## A search of crystals of space group I4/mmm for a given Young's modulus

The task is to find, among 9 crystals of space group I4/mmm, one with a Young's modulus of 115.3 GPa ± 3.0 GPa. Candidates are calculated one after another with SevenNet-0 in SevenNet 0.13.0.

Before the search starts, the mean nearest-neighbour distance of the candidates is already available from earlier calculations. The values are collected here.

| candidate | mean nearest-neighbour distance (Å) |
|---|---|
| Ge3Te2Se | 2.8719 |
| CrFeRh2 | 2.5284 |
| Cd4Ag5 | 2.9316 |
| Ni5Au3 | 2.6405 |
| Nb2Mo3 | 2.7634 |
| SrVBi2 | 3.1032 |
| Hf2Nb3N5 | 2.2124 |
| ThGeTe | 3.1043 |
| Sr2Ti2P2OF2 | 2.3438 |

The choice of candidates is guided by a trend seen in earlier results for crystals of space group I4/mmm: where the mean nearest-neighbour distance is larger, the Young's modulus is mostly lower. Starting with ThGeTe, the calculated Young's modulus is 74.4 GPa. The value is too low. We move to a smaller mean nearest-neighbour distance and take Cd4Ag5 (2.9316 Å), which gives 37.1 GPa. With Cd4Ag5 the value moved away from the target, contrary to the rule of thumb. The mean nearest-neighbour distance evidently does not decide everything, and the search goes on. Since the value is too low, the next crystal should have a smaller mean nearest-neighbour distance. The choice is CrFeRh2, at 2.5284 Å, and it yields 114.0 GPa. The result matches the target of 115.3 GPa within the tolerance, and this crystal is the one sought. The search ends after three runs.